**Reaching a chosen density in LiBS2 (R3m) by adjusting pressure**

At which pressure does the density of LiBS2 (R3m) reach 2.41 g/cm³, within 0.01 g/cm³? To answer this, calculations with PW91 in VASP 6.6.1 are run at several settings. For this question we are restricted to runs at 0, 2, 4, 6 and 8 GPa.

We begin at 8 GPa, where the calculation yields 2.47 g/cm³.

The result up to this point is too high. It is known that pressure raises the density, so the setting has to be shifted accordingly, and with 6 GPa the calculation gives 2.41 g/cm³.

This meets the target: at 6 GPa the result is 2.41 g/cm³, reached after two runs in all.